**Selecting, from crystals of space group I4/m, a crystal of given minimum direct gap**

Calculations with LDA in CP2K are used to find, among 9 crystals of space group I4/m, a crystal with a minimum direct gap of 0.93 eV, within 0.06 eV. The candidates are treated one at a time. The table below gives the mean atomic mass of the candidates, known before the search begins.

| candidate | mean atomic mass (u) |
|---|---|
| B2Te5 | 94.2 |
| YAl4N5 | 26.7 |
| Mg5TeS4 | 37.7 |
| Ga2Te5 | 111.1 |
| In2Te5 | 123.9 |
| YIn4N5 | 61.8 |
| TiSnPb2O6 | 67.7 |
| Sc2ZnSiO6 | 27.9 |
| PbTiO3 | 60.6 |

For crystals of space group I4/m, previous results suggest that the mean atomic mass and the minimum direct gap tend to move in opposite directions: those with a higher mean atomic mass mostly have a smaller minimum direct gap. This serves as a guide in the present search.

1. The first candidate is Mg5TeS4, with a minimum direct gap of 1.89 eV.
2. Since the result exceeds the target, the next candidate is chosen with a higher mean atomic mass. This is B2Te5, with a mean atomic mass of 94.2 u, and its calculation yields 0.96 eV.

The result matches the target of 0.93 eV within the tolerance, so this crystal is identified as the one sought.